Crystals of space group Pm: screening by minimum optical phonon frequency

Among 11 crystals of space group Pm, the one with a minimum optical phonon frequency of 144.49 cm⁻¹, within 3.00 cm⁻¹, is sought. Candidates are calculated one after another with PET-OMat-S, using UPET 0.3.1. The table below lists the bulk modulus of each candidate as obtained in earlier calculations.

```
candidate      bulk modulus (GPa)
HfTa3Si4                      190
Ti3IrSi4                      157
Y3Sc4AlN8                     163
AlGa2InSb4                     42
Pt5RuSi5Ge                    177
Fe2CoPdB4                     249
YAlIn2N4                      126
CoNiRu6Si4                    233
Nb3Ir3Si2GeSn                 171
Ni5Pd2PtSi8                   159
Pd4Ir4Si7Ge                   173
```

The choice was guided by a trend found in earlier results for crystals of space group Pm: where the bulk modulus is higher, the minimum optical phonon frequency is mostly higher as well.

Starting with Y3Sc4AlN8, the calculated value is 105.44 cm⁻¹. The result lies below the target, so CoNiRu6Si4, whose bulk modulus is higher at 233 GPa, is calculated next. It yields 118.71 cm⁻¹. The value falls short of the target. The next candidate therefore has a higher bulk modulus: Fe2CoPdB4, at 249 GPa, which gives 145.68 cm⁻¹. As the result lies within the tolerance, the search ended with this crystal.